We have 10 films with (11-20) faces and want the one whose surface energy is 2.3 J/m², give or take 0.1 J/m². Using PBEsol in the unnamed code, we compute the surface energy candidate by candidate.

From earlier calculations we already know the mean nearest-neighbour distance of each candidate:

```
candidate,crystal structure,film,mean nearest-neighbour distance (Å)
AlGa4P2N3(11-20),R3m,3.4 Å,1.9579
Al3InSb3As(11-20),R3m,13.0 Å,2.5796
TaSiC2(11-20),P3m1,8.0 Å,1.9122
Cr2Te3(11-20),R-3,10.2 Å,2.6317
NiPdSi4(11-20),R-3m,5.9 Å,2.3488
ScAl2InN4(11-20),P3m1,8.3 Å,1.9309
AlGa2SbAs2(11-20),P3m1,10.3 Å,2.4727
VP(11-20),NiAs type,12.4 Å,2.3238
CrTe(11-20),NiAs type,10.1 Å,2.6877
Cd2TeSe(11-20),P3m1,8.9 Å,2.6364
```

Earlier results give a guide for films with (11-20) faces: when the mean nearest-neighbour distance is larger, the surface energy is mostly lower.

We begin with NiPdSi4(11-20), which gives 1.3 J/m². The value is too low. Going to a smaller mean nearest-neighbour distance, the next candidate is TaSiC2(11-20) at 1.9122 Å, giving 2.2 J/m². This is the crystal we were looking for, found after two runs.